We look for the biaxial strain in the (0001) plane that brings the strain normal to the plane of Ta2C (CdI2 type) to −0.511 % within 0.100 %, using PBEsol in VASP. Runs are possible at -2, -1, +1 and +2 %, and at no other setting.

A first run at +2 % returns −1.088 %.
The current result is too low. We use the fact that a crystal that is stretched in a plane usually gets thinner across it and choose −1 % as the next setting. This run gives 0.577 %.
The last two runs, joined by a straight line, reach the target near +1.0 %. The run at +1 %, the nearest setting, returns −0.545 %.
We accept this result, since it falls within the tolerance around the target −0.511 %. The search ends after three runs.